## How to find the pressure that gives NiCu (R-3m) a wanted mean nearest-neighbour distance

Our question is simple to state: what pressure brings the mean nearest-neighbour distance of NiCu (R-3m) to 2.5168 Å, to within 0.0020 Å? Calculations with MEAM in LAMMPS 22 Jul 2025 will tell us. Runs are available at 0, 2, 4 and 6 GPa and at no other settings.

The first run, at 4 GPa, gives 2.5021 Å. A value that is too low can be corrected with some basic physics: pressure usually brings the atoms closer together. So we move to 2 GPa. This gives 2.5114 Å. A straight line through the last two runs reaches the target at about 0.8 GPa. The nearest available setting is 0 GPa, which gives 2.5213 Å. No setting reaches the target within the tolerance. The target of 2.5168 Å lies between the results for the neighbouring settings 0 GPa and 2 GPa, but neither result is close enough. The closest is 0 GPa, with 2.5213 Å. A straight line between the two results reaches the target at about 0.9 GPa.